Problem: at which shear strain between [110] and [001] does the band gap of Sr3CaSe4 (Pm-3m) reach 2.626 eV, within 0.004 eV? Calculations with r2SCAN in GPAW answer this. Only the following settings are available for calculation: 0, +1.12, +2.25 and +3.38 %.

Starting at 0 % gives 2.653 eV. The first run, made at the end of the available range, gave too high a value. This leaves the settings on one side only. Of these, +2.25 % is next, and it yields 2.599 eV.

A straight line through the last two runs reaches the target at about +1.1 %. The nearest available setting is +1.12 %, which gives 2.627 eV. The tolerance is met, so no further run is needed.

The following table gives all runs in chronological order.

\begin{tabular}{lr}
\hline
strain (\%) & band gap (eV) \\
\hline
0 & 2.653 \\
2.25 & 2.599 \\
1.12 & 2.627 \\
\hline
\end{tabular}